Among 11 crystals that contain tantalum, we search for one with a transverse speed of sound of 4.64 km/s within 0.10 km/s, calculating each candidate separately with PET-MAD-S 1.6 in UPET 0.3.1. For every candidate, the mean atomic mass is known beforehand, as shown below.

| candidate | structure | mean atomic mass (u) |
|---|---|---|
| TaV2Si3C6 | P3m1 | 37 |
| TiTaCu6 | Pmm2 | 76 |
| TaVS5 | P-1 | 56 |
| TiTaW2 | Pmmm | 149 |
| TaVC | P3m1 | 81 |
| TaWCN | Cm | 98 |
| TaVGe | P3m1 | 102 |
| Ta2NbV3N6 | P-6 | 58 |
| TaSbO5 | Pm | 55 |
| TaVSi | P3m1 | 87 |
| HfTaNb2N4 | P3m1 | 75 |

Among crystals that contain tantalum, a higher mean atomic mass has mostly come with a lower transverse speed of sound in earlier results. The search used this to decide which candidate to try.

The first calculation, for TaVGe, gives 2.14 km/s. The result is below the target, so we choose a crystal with a lower mean atomic mass, namely TaV2Si3C6 (37 u). It gives 4.65 km/s. This crystal meets the target within the tolerance, which ended the search after two runs.